One candidate at a time, PET-OMat-S calculations in UPET give the elastic constant C11 of 9 crystals that contain zirconium, until one reaches 450.90 GPa within 10.00 GPa.

The candidates and their mean nearest-neighbour distances, as found in earlier calculations, are these:

```
candidate           mean nearest-neighbour distance (Å)
Zr2PC (P-3m1)                                      2.44
Zr2Hf2NbVN6 (P3m1)                                 2.21
Zr6ZnNi (Pm-3)                                     2.78
ZrHf2Ge2O10 (R3m)                                  2.09
ZrHf3N4 (I4/mmm)                                   2.26
BaLu2Zr (P-6m2)                                    3.31
ZrCoSi2 (P4/mmm)                                   2.72
SrZrPd2P2 (R3m)                                    2.61
Zr3HfN4 (P4/mmm)                                   2.27
```

Within crystals that contain zirconium, earlier results link a larger mean nearest-neighbour distance to a lower elastic constant C11 in most cases. This points the search to the next candidate.

The first candidate is ZrHf3N4, with an elastic constant C11 of 515.03 GPa. Too high. The next candidate should have a larger mean nearest-neighbour distance, so we take Zr2PC (2.44 Å). Its result is 276.90 GPa. A straight line through the last two results puts the target at a mean nearest-neighbour distance of about 2.31 Å. Of the remaining candidates, Zr3HfN4 comes nearest, with 2.27 Å, and it gives 405.36 GPa. No crystal meeting the condition was found in three runs. Taken together with the guiding rule, the results narrow the wanted mean nearest-neighbour distance to the interval between 2.26 Å and 2.27 Å. The untried candidates all lie outside it, so the search ends. The closest value obtained was 405.36 GPa, for Zr3HfN4.